The task is to find, among 14 crystals that contain antimony, one with a volume per atom of 25.264 Å³ to within 0.700 Å³. I run CHGNet 0.3.0 in the chgnet package for one candidate after another. I start from the known mean atomic mass of the candidates, listed here.

```
candidate       structure  mean atomic mass (u)
Al3InSb4              R3m                  85.4
Al6Sb3As2P             Cm                  59.0
Li2NbSbO6             R-3                  32.5
InAlSb2              P3m1                  96.3
Al8Sb4AsP3            R3m                  54.4
TaFeSb       half-Heusler                 119.5
GaInSbAs             P3m1                  95.3
Al2Ga2Sb3As           R3m                  79.2
Ba2VSbO6           P4/mmm                  54.3
AlGa3Sb3As           Amm2                  84.5
Ta5SbAs3               Cm                 139.0
FeRuSb2O6              R3                  49.6
GaAlSb2               R3m                  85.1
AlGaSbAs             P3m1                  73.3
```

In earlier results for crystals that contain antimony, the volume per atom was mostly larger when the mean atomic mass was higher. This guides the search. First I calculate GaInSbAs and get 29.823 Å³. Above the target. A crystal with a lower mean atomic mass comes next, AlGaSbAs with 73.3 u, giving 26.341 Å³. The straight line through the last two results crosses the target at a mean atomic mass near 66.5 u. The nearest candidate still open is Al6Sb3As2P, with 59.0 u, and its result is 25.701 Å³. This is the crystal I was looking for, so the search ends here.